The goal is the strain along [010] under uniaxial stress at which Mg3CdI2N2 (Cmm2) has a volume per atom of 23.15 Å³, to within 0.01 Å³. Runs use PET-OMat-S in UPET. Settings available for runs: 0, +0.8, +1.6 and +2.4 %. Intermediate values are not covered.

At 0 %, the calculation gives 22.96 Å³. So far the result is too low. It is known that stretching a crystal usually gives it more volume, so +0.8 % is the next setting to try. It gives 23.06 Å³. From a linear estimate the target lies at about +1.52 %. Running at the nearest setting, +1.6 %, yields 23.15 Å³. This matches the target of 23.15 Å³ within tolerance. The search stops after three runs.